At which biaxial strain in the (001) plane does the mean nearest-neighbour distance of MnIr (C2/m) reach 2.608 Å, within 0.001 Å? PBEsol calculations in VASP answer this. Calculations are available only at the following settings: -1.5, -0.75, 0, +0.75 and +1.5 %.

The run at 0 % comes first and gives 2.603 Å.

The value so far is too low. Since stretching a crystal usually moves its atoms apart, the next run uses +1.5 %, which gives 2.608 Å.

This is within the tolerance, which ends the search after two runs.